We search 12 crystals that contain zirconium for one with a density of 7.24 g/cm³, within 0.10 g/cm³. Each candidate is calculated separately with LDA in VASP. We already have the mean atomic mass for each crystal, listed below.

| candidate | mean atomic mass (u) |
|---|---|
| ZrSnO3 (cubic perovskite) | 51.59 |
| ZrWO5 (Pmn2_1) | 50.72 |
| ZrHfSiGe (Pmm2) | 92.61 |
| ZrNi6Si4 (P-6m2) | 50.52 |
| Sr4ZrTiMn2O12 (I4/mmm) | 39.57 |
| ZrTiPb2S2O4 (I4mm) | 68.16 |
| Zr3Ti3Hg2 (R32) | 102.31 |
| Zr3Ga3In2 (P-6m2) | 89.06 |
| ZrTa2C3 (I4/mmm) | 81.53 |
| ZrVSi (P4/nmm) | 56.75 |
| Zr2Ru3N5 (R-3m) | 55.57 |
| ZrTe (NiAs type) | 109.41 |

We use a trend from earlier results for crystals that contain zirconium: where the mean atomic mass is higher, the density is mostly higher.

First candidate: Zr3Ti3Hg2, with 9.20 g/cm³. Too high. Next is ZrTa2C3, whose mean atomic mass is lower, at 81.53 u. The result is 11.95 g/cm³. This breaks the rule of thumb: ZrTa2C3 lands further from the target. The mean atomic mass is only a rough guide. The search goes on. Since the result is too high, the next candidate has a lower mean atomic mass: Sr4ZrTiMn2O12, at 39.57 u, giving 5.67 g/cm³. From the last two results, a straight line gives about 50.06 u for the mean atomic mass. We take ZrNi6Si4 (50.52 u) and get 7.17 g/cm³. That matches 7.24 g/cm³. The search ends after four runs.